# Finding the pressure that gives BaZrO3 (cubic perovskite) a target maximum zone-centre phonon frequency without LO shift

This workflow searches for the pressure that brings the maximum zone-centre phonon frequency without LO shift of BaZrO3 (cubic perovskite) to 497.80 cm⁻¹ (tolerance 2.00 cm⁻¹). Each run is a PBE calculation in VASP 6.6.1. Calculations can be carried out only at 0, 1.5, 3 and 4.5 GPa, so any answer is restricted to these settings.

We start at 0 GPa, which gives 475.35 cm⁻¹. With the first run at the limit of the range giving too low a value, the remaining settings all lie on one side of it. Of these, 1.5 GPa is taken next. The result is 487.37 cm⁻¹. A straight line through the last two runs reaches the target at about 2.8 GPa. The nearest available setting is 3 GPa, which gives 499.14 cm⁻¹. That is within the tolerance of the target value, and no further runs are needed.

A complete list of the runs, in chronological order, is given below.

```
pressure (GPa)  max. phonon at Γ, no LO shift (cm⁻¹)
0                                             475.35
1.5                                           487.37
3                                             499.14
```